Target: a density of 5.88 g/cm³ ± 0.20 g/cm³, sought among 12 crystals that contain cobalt. Each candidate is a separate PW91 calculation in VASP 6.6.1. The mean atomic mass of each candidate is already known and is listed below.

```
candidate          mean atomic mass (u)
CoNi2Si6 (I4/mmm)                 38.31
AlCo2Si2 (P-3m1)                  40.20
MnAl2Co (P4/mmm)                  41.96
CoCu5Sn6 (R-3)                    90.74
NbAlCo2 (P4/mmm)                  59.44
CoSi2 (fluorite)                  38.37
V3Co (Pm-3n)                      52.94
Co2SiGe (P2_1)                    54.65
CoPd (CsCl type)                  82.68
TiAl8Co4 (I4/mmm)                 38.42
HfCo (CsCl type)                 118.71
TaMnAlCo (F-43m)                  80.45
```

Earlier results for crystals that contain cobalt show that those with a higher mean atomic mass mostly have a higher density, and this guided the choice of candidates.

The first candidate is AlCo2Si2, with a density of 5.38 g/cm³. Too low. Moving to a higher mean atomic mass, the search takes MnAl2Co, at 41.96 u, which returns 5.75 g/cm³. This crystal is therefore the one sought, and the search ends here.